**W3MoTe8 (Pm): finding the pressure that gives a wanted lattice parameter c**

The aim here is to find the pressure at which W3MoTe8 (Pm) has a lattice parameter c of 13.342 Å, to within 0.070 Å. The runs were done with PBE+D3(BJ) in VASP. Bear in mind that we can only look at 0, 2, 4 and 8 GPa, since those are the settings for which runs can be done here.

Starting from 0 GPa, the first result is 13.479 Å. The value so far is too high. Since pressure usually shortens the lattice parameters, the next setting to try is 2 GPa, which gives 13.116 Å. The search ends without a match. Settings 0 GPa and 2 GPa sit next to each other and bracket the target of 13.342 Å, yet both miss it by more than the tolerance. Of the two, 0 GPa comes closest at 13.479 Å, and linear interpolation puts the target at roughly 0.8 GPa.